## How the biaxial strain in the (001) plane can be chosen to give CoNiPd2Ge4 (Pm) a required volume per atom

In this example we ask at which biaxial strain in the (001) plane the volume per atom of CoNiPd2Ge4 (Pm) reaches 14.858 Å³, within 0.020 Å³. We answer the question with calculations using MACE-MPA-0 in MACE 0.3.16. The calculations can be carried out only at the following settings: -1, 0, +1 and +2 %.

We begin at 0 % and obtain 14.978 Å³. The current value is too high. From physics we expect the following: stretching a crystal usually gives it more volume. Following this, we continue with −1 % and obtain 14.855 Å³.

This is within the tolerance of the target, so the search ends here after two runs. An interpolation between the runs suggests that the value of exactly 14.858 Å³ corresponds to roughly −0.98 %.